At which strain along [110] under uniaxial stress does the mean nearest-neighbour distance of Mg2Si (antifluorite) reach 2.729 Å, within 0.001 Å? We answer this with calculations using CHGNet 0.3.0 in the chgnet package. Runs are available at -2.25, -1.5, -0.75 and 0 % and at no other settings.

Starting at 0 %, the calculation returns 2.755 Å.
Our current value is too high. Because stretching a crystal usually moves its atoms apart, the next run uses −1.5 %, and the result is 2.737 Å.
Drawing a straight line through the last two results, we expect the target near −2.17 %. We run at −2.25 %, the closest setting we can use, and get 2.729 Å.
We are now close enough to the target of 2.729 Å, and the search is complete after three runs.